The electron affinity of GeS (Pnma) should come to 3.59 eV (tolerance 0.02 eV). The number of layers is varied, and each setting is calculated with r2SCAN in VASP. The crystal structures were relaxed beforehand with rev-vdW-DF2. We can set up runs at 1, 2, 3 and 4 layers and at no other setting.

The first setting tried is 3 layers, which gives 3.54 eV. With the value below target, the next run goes to 2 layers to see the trend. It gives 3.44 eV.

Since the value moved away from the target, 4 layers on the opposite side is tried: 3.58 eV. That is within the tolerance of the target, so the search stops here.